Tuning the mean nearest-neighbour distance of Lu2AlGaO6 (R3) through the share of Lu replaced by Sc

Our task concerns Lu2AlGaO6 (R3). We look for the share of Lu replaced by Sc at which its mean nearest-neighbour distance is 1.9593 Å, within 0.0010 Å. The calculations use r2SCAN and run in the unnamed plane-wave code. Keep in mind that only a few settings are available. They are 0, 25, 50, 75 and 100 %.

We begin at 100 %. The first run gives 1.9344 Å. A result that is too low at the outermost setting leaves only one direction open. The subsequent run therefore used 75 %, for which the value was 1.9416 Å.

The last two runs define a straight line. That line hits the target near 14 %. We run at 25 %, the nearest setting, and obtain 1.9562 Å. We moved in the right direction, but not far enough. The next run is further on, at 0 %. It gives 1.9632 Å. The settings 0 % and 25 % are neighbours. The target of 1.9593 Å lies between their results. Neither result is within the tolerance, though. The closer one is 25 %, with 1.9562 Å. A straight line between the two results reaches the target at about 14 %.